The band gap of GaTe (single layer) is to be brought to 0.73 eV, within 0.04 eV, by choosing the biaxial strain in its plane. The calculations use GPAW with PBEsol. Calculations can be done at 0, +1.5, +3 and +6 % and at no other setting.

At 0 %, the first run gives 1.54 eV. A value that is too high at the outermost setting leaves a single direction open. The search therefore continues with +3 % and obtains 1.23 eV. Moving in the same direction, since the last step did not go far enough, the next run at +6 % yields 0.71 eV. This is within the tolerance, and the search ends. By interpolation between the runs, exactly 0.73 eV corresponds to about +5.88 %.